This search varies the strain along [001] under uniaxial stress for Li3AsO4 (Pmn2_1). The target minimum direct gap is 4.399 eV, within 0.005 eV. Each run is a calculation with optB88-vdW in VASP 6.6.1. The crystal structures were relaxed beforehand with PBEsol, a different method. The available settings are -1.2, 0, +1.2 and +2.4 %. No other setting can be run.

First run at 0 %. Result: 4.365 eV. The value is too low. One run does not show the direction. A second run at +1.2 % gives 4.330 eV.

The last two runs define a straight line. It meets the target near -1.2 %. The closest setting is -1.2 %, which gives 4.396 eV. The target 4.399 eV is met within the tolerance. The search ends here.